Which of 10 crystals of space group P4/nmm has a maximum zone-centre phonon frequency without LO shift of 453.68 cm⁻¹, within 30.00 cm⁻¹? Candidates are calculated one after another with PET-MAD-S 1.6 in UPET 0.3.1.

Earlier calculations give the following values of mean nearest-neighbour distance for the candidates.

| candidate | mean nearest-neighbour distance (Å) |
|---|---|
| NaAgSe | 2.86 |
| LaRuC | 2.42 |
| CsLaMoO5 | 2.07 |
| NaLaMoO5 | 2.05 |
| CaZnBiF | 2.59 |
| CaCdPF | 2.53 |
| ThCu2Pb2 | 2.77 |
| ScHfN2 | 2.22 |
| WSiGe | 2.60 |
| NaAuSe | 2.91 |

The choice is guided by a trend seen in earlier results for crystals of space group P4/nmm: as the mean nearest-neighbour distance rises, the maximum zone-centre phonon frequency without LO shift mostly falls.

NaLaMoO5 is calculated first, giving 871.90 cm⁻¹. Too high. A larger mean nearest-neighbour distance is chosen next, that of CaCdPF (2.53 Å), which yields 338.48 cm⁻¹. A linear estimate from the last two results places the target near a mean nearest-neighbour distance of 2.43 Å. The closest remaining candidate, LaRuC at 2.42 Å, yields 497.16 cm⁻¹. For the target of 453.68 cm⁻¹, the search was concluded without a result. It is inferred from the computed values and the search rule that a mean nearest-neighbour distance between 2.42 Å and 2.53 Å would be needed. No untried candidate is found in that window. The closest computed value, 497.16 cm⁻¹, belongs to LaRuC.